# The biaxial strain in the (001) plane at which AlGa2P3 (I-4m2) attains a given maximum zone-centre phonon frequency without LO shift

Calculations with PBE in VASP 6.6.1 serve to find the biaxial strain in the (001) plane at which the maximum zone-centre phonon frequency without LO shift of AlGa2P3 (I-4m2) equals 435 cm⁻¹ within 1 cm⁻¹. Runs could be performed at -2.4, -1.6, -0.8 and 0 % and at no other settings.

The initial run at -1.6 % yields 447 cm⁻¹.

The value exceeds the target, and the way to go is not yet known. A run at -0.8 % gives 441 cm⁻¹.

By a linear estimate from the last two runs, the target lies at about 0.00 %. The nearest setting, 0 %, yields 435 cm⁻¹.

The target of 435 cm⁻¹ is met at 0 %, where the value is 435 cm⁻¹.